This section looks for a crystal among 9 crystals of two elements whose density of states near the Fermi level is 0.501 states/eV per atom, within 0.020 states/eV per atom. Candidates are calculated one after another with optB88-vdW in Quantum ESPRESSO 7.5. The geometries come from an earlier relaxation with r2SCAN. The mean atomic mass is already known for every candidate and is listed below.

```
candidate    structure  mean atomic mass (u)
Ge7C             P-43m                 65.05
CdTe         rock salt                120.00
InSe            I4/mmm                 96.90
Nb3Pt            Pm-3n                118.45
Pt2Mo             Immm                162.04
Al3Ru2          I4/mmm                 56.62
GeSn       zinc blende                 95.67
MoP2            Cmc2_1                 52.63
MoP2              C2/m                 52.63
```

For crystals of two elements, earlier results suggest that the density of states near the Fermi level is mostly higher where the mean atomic mass is higher. Candidates are chosen with this in mind.

The first candidate is Ge7C, and its density of states near the Fermi level comes out as 0.096 states/eV per atom. With the result too low, GeSn follows, having a higher mean atomic mass of 95.67 u. It gives 0.046 states/eV per atom. Contrary to the rule of thumb, GeSn took the value further from the target. Clearly mean atomic mass does not decide everything, and the search continues. Since the value is below the target, a candidate with a higher mean atomic mass is chosen: CdTe, at 120.00 u. Its result is 0.508 states/eV per atom. The search ends here, since this crystal meets the target of 0.501 states/eV per atom.